## Finding the pressure that gives Y3CF5 (P-62m) its wanted volume per atom

Which pressure gives Y3CF5 (P-62m) a volume per atom of 13.795 Å³, within 0.050 Å³, is the question here, and calculations with PET-OMAD-S in UPET 0.3.1 settle it. Runs are available at 0, 2, 4 and 6 GPa and at no other settings.

The first run, at 4 GPa, gives 13.477 Å³. The current result is too low, and pressure lowers the volume per atom. The next run therefore uses 0 GPa and yields 14.193 Å³. The two most recent runs define a straight line that meets the target at about 2.2 GPa. The run at 2 GPa, the nearest available setting, gives 13.816 Å³. This meets the target of 13.795 Å³ within the tolerance, so no further runs are needed.